Aim: find among 8 crystals that contain bismuth one whose mean nearest-neighbour distance is 1.9900 Å, within 0.0400 Å. Candidates are run one by one with r2SCAN+rVV10 in the unnamed code.

The mean atomic mass of every candidate is already known and is listed below.

| candidate | structure | mean atomic mass (u) |
|---|---|---|
| Bi4Te3S3 | R3m | 131.5 |
| GaBiO3 | R3c | 65.3 |
| LiWBiO6 | Imma | 55.1 |
| BiI | C2/m | 167.9 |
| ZnBi2 | I4/mmm | 161.1 |
| Mg4Bi2O | I4/mmm | 75.9 |
| LaScFeBiO6 | R3 | 54.5 |
| AlInBiP | R3m | 95.4 |

Previous results suggest that, for crystals that contain bismuth, the mean nearest-neighbour distance is mostly larger where the mean atomic mass is higher. Candidates are picked with this in mind. The calculation for ZnBi2, the first candidate, gives 3.0140 Å. Since that is too high, LiWBiO6 is run next for its lower mean atomic mass (55.1 u). It gives 2.0011 Å. That is the one. Two runs in all.